# The strain along [0001] under uniaxial stress that gives BN (P6_3/mmc) a chosen minimum direct gap

The search varies the strain along [0001] under uniaxial stress until the minimum direct gap of BN (P6_3/mmc) matches 3.52 eV within 0.01 eV, using non-SCC DFTB+LJ in DFTB+. The crystal structures come from an earlier relaxation with a different method, r2SCAN+rVV10. Runs are possible at 0, +1, +2 and +3 % only.

The initial setting is 0 %, and the result is 3.40 eV. The first result, from a setting at the end of the range, lies below the target. The remaining settings all lie on one side, and the search picks +1 % from them. This run returns 3.44 eV. By a linear estimate from the last two runs, the target lies at about +3.0 %. At the nearest setting, +3 %, the result is 3.52 eV. This meets the target of 3.52 eV within the tolerance, so no further run follows.

All runs appear below in the sequence in which they were carried out.

```json
[
  {"strain (%)": 0, "minimum direct gap (eV)": 3.40},
  {"strain (%)": 1, "minimum direct gap (eV)": 3.44},
  {"strain (%)": 3, "minimum direct gap (eV)": 3.52}
]
```